This section determines, by calculation with PBEsol in VASP, the share of Sb replaced by As that gives AlGa2Sb3 (Cm) a lattice parameter c of 8.262 Å to within 0.030 Å. At settings other than 0, 33.3, 66.7, 83.3 and 100 %, no runs could be done.

The first run, at 83.3 %, gives 8.142 Å. Being too low, the result calls for a change of setting whose direction is not yet known. The run at 100 % gives 8.026 Å. A linear estimate from the last two results places the target near 66 %. The run is made at 66.7 %, the closest available setting, and yields 8.253 Å. The result therefore agrees with the target of 8.262 Å within the tolerance, and no further run is needed.

All runs of this section are collected in the following table in chronological order.

| share replaced (%) | c (Å) |
|---|---|
| 83.3 | 8.142 |
| 100 | 8.026 |
| 66.7 | 8.253 |